**Films that contain gallium: locating a target surface energy**

The task is to find a crystal with a surface energy of 0.6 J/m², within 0.1 J/m², among 8 films that contain gallium. The surface energy of each candidate is computed separately with PBE in VASP.

From earlier calculations, the candidates have the following mean nearest-neighbour distance:

```
candidate           crystal structure    film  mean nearest-neighbour distance (Å)
Sc5GaN6(100)                     C2/m   6.8 Å                                2.175
Li2GaPTe(110)                  P4/mmm   7.7 Å                                2.550
GaAl3N4(11-20)                   R-3m   5.8 Å                                1.919
GaIn2As2P(100)                   Imm2   4.2 Å                                2.444
AlGaInAs3(11-20)                 P3m1   8.3 Å                                2.499
AlGa2P3(11-20)                   P3m1   3.9 Å                                2.303
GaIn4Sb3As2(11-20)                R3m   4.5 Å                                2.663
AlGaO3(0001)                      R-3  17.9 Å                                1.885
```

The choice is guided by a trend seen in earlier results for films that contain gallium: a larger mean nearest-neighbour distance mostly comes with a lower surface energy.

We begin with GaIn2As2P(100) and obtain 0.4 J/m². This is too low, so a crystal with a smaller mean nearest-neighbour distance is tried next: AlGa2P3(11-20), whose mean nearest-neighbour distance is 2.303 Å. It gives 0.6 J/m². This crystal is the one sought, and the search ends.